Which of these 14 crystals that contain nickel has a density of 5.8 g/cm³, within 0.2 g/cm³? I calculated the density with PET-OMat-S in UPET, one candidate at a time.

For each candidate the mean atomic mass is already known and given here.

| candidate | structure | mean atomic mass (u) |
|---|---|---|
| NiAuPd2 | P3m1 | 117.1 |
| NiPtTe2 | P-3m1 | 127.2 |
| MnNi5 | Cmmm | 58.1 |
| MnFeNi5Pt | Pmm2 | 74.9 |
| CoNiRu2Si8 | R3m | 45.4 |
| CrNi6Mo | Pmm2 | 62.5 |
| Co2NiPtSi8 | R3m | 49.7 |
| CoNi4Si10 | Immm | 38.3 |
| BaNi2SiGe | I4mm | 71.1 |
| Al5CoNi2PtRu | Amm2 | 60.7 |
| ZrNiSi2Ge2 | F222 | 58.6 |
| Ni3Pd | P-3m1 | 70.6 |
| Cs2Ni3Se4 | Fmmm | 84.2 |
| ScNi6Te2C2 | Pm | 61.5 |

I chose the next candidate using a trend from earlier results for crystals that contain nickel: where the mean atomic mass is higher, the density is mostly higher as well. The search starts at CoNiRu2Si8, whose density is 5.3 g/cm³. To bring the value up I chose MnNi5, with a higher mean atomic mass (58.1 u). It gives 8.7 g/cm³. A straight line through the last two results puts the target at a mean atomic mass of about 47.3 u. The nearest candidate left is Co2NiPtSi8 (49.7 u), and it gives 6.0 g/cm³. Co2NiPtSi8, at 6.0 g/cm³, meets the target.